For InAlN2 (P3m1), we look for the strain along [0001] under uniaxial stress at which the band gap comes to 2.204 eV within 0.020 eV. All runs use GLLB-SC and are done in GPAW 26.7.0. All calculations start from structures relaxed earlier with PBEsol. Runs can be done at -4.5, -3, -1.5 and 0 %, but not at any setting in between or beyond.

A first calculation at 0 % yields 2.047 eV. The first run used the setting at one end of the range, and its value came out too low. That leaves only settings on one side, so the next run uses −1.5 %. It gives 2.195 eV. This result is close enough, so no further runs are needed.